My aim was to find the biaxial strain in the (001) plane for which the volume per atom of Ag4Br3Cl (Pm-3m) comes to 23.849 Å³ with an accuracy of 0.020 Å³. I did this with PBE in the unnamed plane-wave code. I could only run the calculations at -2.4, -1.6, -0.8 and 0 %.

I started at -0.8 % and got 24.101 Å³. Because stretching a crystal usually gives it more volume, and my value was too high, I tried -1.6 % next and obtained 23.973 Å³.

I drew a straight line through my last two results, which crosses the target near -2.37 %. The nearest setting available was -2.4 %, giving 23.858 Å³. Because this result is within the tolerance of the target, I did not need any further runs.

For reference, the table gives each of these runs in the sequence I ran them.

```
strain (%)  volume per atom (Å³)
-0.8                      24.101
-1.6                      23.973
-2.4                      23.858
```